Goal: a volume per atom of 25.6 Å³, within 0.7 Å³, among 13 crystals of four elements. Candidates are run singly with PBE in Quantum ESPRESSO.

Known mean atomic mass for all candidates is listed below.

| candidate | structure | mean atomic mass (u) |
|---|---|---|
| KNaLi2Se2 | P4mm | 39 |
| ZrTiCrN3 | Imm2 | 39 |
| Al2GaSbN4 | P3m1 | 38 |
| Sr2CuWSe6 | Fm-3m | 90 |
| Nb2VCN2 | P-3m1 | 46 |
| Cs2KInF6 | Fm-3m | 53 |
| Ga3InSbAs3 | Amm2 | 84 |
| Sr4ScNbO8 | C2/m | 44 |
| TiAl2CoNi2 | P3m1 | 46 |
| Zr4HfCN4 | R3m | 61 |
| Ba2ZrSnO6 | Fm-3m | 58 |
| Zn2Hg2Te3Se | Pmm2 | 124 |
| Ca2ZrTiO6 | Pmm2 | 32 |

Earlier results for crystals of four elements mostly pair a higher mean atomic mass with a larger volume per atom. The next candidate is chosen on that basis.

Candidate one, Nb2VCN2, yields 10.3 Å³. Sr2CuWSe6 follows, chosen for its higher mean atomic mass of 90 u. Result: 25.2 Å³. With this result inside the tolerance, this crystal is the answer. The search ends.